Among 12 crystals that contain cobalt, I searched for one with a density of states near the Fermi level within 0.030 states/eV per atom of 0.667 states/eV per atom, calculating the candidates one at a time with WC in Quantum ESPRESSO. For all candidates, the mean atomic mass was known beforehand. It is listed here.

| candidate | mean atomic mass (u) |
|---|---|
| AlCoAgIr (F-43m) | 96.5 |
| CoNi2 (CdI2 type) | 58.8 |
| CoPt (R-3m) | 127.0 |
| AlCo (CsCl type) | 43.0 |
| CoPdO2 (R-3m) | 49.3 |
| FeCo3 (Cu3Au type) | 58.2 |
| CoAuAs2 (P-3m1) | 101.4 |
| NbCoO4 (Cmmm) | 36.0 |
| Co2CuAg (P-6m2) | 72.3 |
| CoMo2 (fluorite) | 83.6 |
| CoSi (zinc blende) | 43.5 |
| FeCo (CsCl type) | 57.4 |

For crystals that contain cobalt, earlier results indicate that a higher mean atomic mass mostly goes with a higher density of states near the Fermi level, and I chose the candidates with this in mind.

The first candidate is CoNi2, and its density of states near the Fermi level comes out as 1.162 states/eV per atom. The result lies above the target, so the next candidate was NbCoO4, with a lower mean atomic mass of 36.0 u. Its result is 0.346 states/eV per atom. A straight line through the last two results puts the target at a mean atomic mass of about 45.0 u. Of the remaining candidates, CoSi comes closest (43.5 u), and it gives 0.490 states/eV per atom. A straight line through the last two results puts the target at a mean atomic mass of about 52.7 u. Of the remaining candidates, CoPdO2 comes nearest, at 49.3 u. It gives 0.181 states/eV per atom. The rule of thumb failed for CoPdO2, whose result moved away from the target. The mean atomic mass is not the only factor, so I went on with the search. Since the result is too low, the next candidate has a higher mean atomic mass. I chose FeCo3 (58.2 u), which gives 1.009 states/eV per atom. The linear estimate from the last two results is a mean atomic mass of about 54.5 u. Among the remaining crystals, FeCo with 57.4 u is nearest, and its result is 0.684 states/eV per atom. I therefore take this crystal as the answer to the search, after six runs in total.